The question is at which biaxial strain in the (0001) plane the strain normal to the plane of NbB2 (P6/mmm) reaches −1.942 %, within 0.300 %. We answer it with PET-OMAD-S calculations in UPET 0.3.1. The settings we can actually compute are -2.4, -1.2, +1.2 and +2.4 %, and no others.

Run one, at −1.2 %: 1.447 %.
The value so far is too high. Since a crystal that is stretched in a plane usually gets thinner across it, the next setting to try is +2.4 %, and it gives −1.966 %.
That lands within the tolerance around the target −1.942 %, and we stop.
An interpolation between the runs puts the exact target, −1.942 %, near +2.37 %.